We searched among 12 crystals of space group P-6m2 for one with a minimum direct gap of 2.96 eV, within 0.08 eV, calculating the minimum direct gap with r2SCAN in GPAW for one candidate at a time. Values of the formation energy for all candidates are available from earlier calculations and are listed below.

| candidate | formation energy (eV/atom) |
|---|---|
| TiSiO4 | -3.0327 |
| Ca3Te2Se | -1.9469 |
| BeIn2P2S | -0.1717 |
| NaLiB2C2 | -0.3024 |
| Al2CO | -1.3679 |
| Ca3SeS2 | -2.3378 |
| Cs6S2ICl | -1.4279 |
| Sc2BeP2S | -1.1483 |
| Ca3ZnO4 | -2.6332 |
| SrPt2PbO6 | -1.1537 |
| CsCa4AsO3 | -2.0725 |
| BaLiAs | -1.1276 |

Earlier results for crystals of space group P-6m2 show that those with a higher formation energy mostly have a smaller minimum direct gap, and this trend guided the choice among the candidates.

For the first candidate, CsCa4AsO3, we obtain a minimum direct gap of 2.23 eV. As the value lies below the target, the search continued with TiSiO4, which has a lower formation energy of -3.0327 eV/atom and gives 4.42 eV. A straight line through the last two results puts the target at a formation energy of about -2.3926 eV/atom. Of the candidates left, Ca3SeS2 comes nearest, with -2.3378 eV/atom. It gives 3.01 eV. The crystal thus meets the target of 2.96 eV within the tolerance and is the one the search was aimed at.